Crystals of space group I4/mmm that contain oxygen: a search by formation energy

We look for a crystal with a formation energy of -1.022 eV/atom, allowing 0.080 eV/atom. There are 9 candidates, all crystals of space group I4/mmm that contain oxygen. The calculations use RPA@r2SCAN in VASP 6.6.1, one candidate at a time. The geometries used here were relaxed with another method, r2SCAN. Known values of the mean atomic mass for all candidates:

| candidate | mean atomic mass (u) |
|---|---|
| Ca2VO4 | 28 |
| Sr2VO4 | 41 |
| GaO | 43 |
| As2SeO2 | 52 |
| AlO | 21 |
| VPb2O4 | 76 |
| Bi2SeO2 | 106 |
| CaO2 | 24 |
| Sr2SiO4 | 38 |

We choose by mean atomic mass. For crystals of space group I4/mmm that contain oxygen, a higher mean atomic mass has mostly gone with a higher formation energy.

First candidate: Ca2VO4. Result: -2.989 eV/atom. That is too low. So a crystal with a higher mean atomic mass is next: Bi2SeO2, with 106 u. It gives -1.071 eV/atom. This crystal matches the target. The search ends.